**Screening films with (11-20) faces for a target ionisation energy**

Which of these 13 films with (11-20) faces comes to an ionisation energy of 5.67 eV within 0.10 eV? Candidates are taken one at a time, with HSE06@PBE calculations in GPAW. The crystal structures had been relaxed beforehand with PBEsol.

For each candidate, the band gap from previous calculations is listed below.

```
candidate         crystal structure             film  band gap (eV)
Cs2SnF6(11-20)                P-3m1            6.3 Å            7.7
MgZn2CdS4(11-20)               P3m1            9.8 Å            3.4
GaP(11-20)                 wurtzite           15.3 Å            2.1
MgCd2O3(11-20)                 P3m1            6.9 Å            2.4
GaAlN2(11-20)                  P3m1            4.7 Å            2.8
CdPbS2(11-20)                  R-3m            8.0 Å            2.0
YNbSN2(11-20)                 P-6m2            5.5 Å            2.1
ZnSiN2(11-20)                   R3m            7.6 Å            2.6
ZnCd3Se4(11-20)                P3m1            4.2 Å            3.1
SnC(11-20)                 wurtzite  5.3 Å, H-capped            3.8
LiTaO3(11-20)                   R3c           10.3 Å            5.3
Al3SbAs2(11-20)                P3m1           10.3 Å            1.1
Be2CdHgS4(11-20)               P3m1            9.3 Å            2.6
```

Previous results suggest that, for films with (11-20) faces, the ionisation energy is mostly higher where the band gap is larger. Candidates are picked with this in mind.

We begin with Cs2SnF6(11-20). Its ionisation energy is calculated as 9.53 eV.

Since that is too high, CdPbS2(11-20) is run next for its smaller band gap (2.0 eV). It gives 5.32 eV.

The value falls short, so we pick ZnSiN2(11-20), with a larger band gap of 2.6 eV. Result: 6.47 eV.

Too high. Moving to a smaller band gap, we try GaP(11-20) (2.1 eV), which gives 5.70 eV.

With 5.70 eV for GaP(11-20), the target of 5.67 eV is met, and the search ends after four runs.